For Mg2Pb (antifluorite), the share of Pb replaced by Al that gives a lattice parameter a of 6.792 Å, within 0.004 Å, is sought here with r2SCAN in VASP 6.6.1. The accessible settings are limited to 0, 6.25, 12.5 and 25 %, and no intermediate values can be run.

Starting at 6.25 %, the result is 6.814 Å. A second run at 25 % is needed, as the value is too high and one point does not show the direction. It gives 6.780 Å. Drawing a straight line through the last two results points to about 18.4 %. At 12.5 %, the nearest setting available, the result is 6.800 Å. The search ends without a match. Settings 12.5 % and 25 % are neighbours, and their results bracket the target of 6.792 Å, yet both fall outside the tolerance. Of the two, 12.5 % comes closest at 6.800 Å. Linear interpolation places the target at about 17.5 %.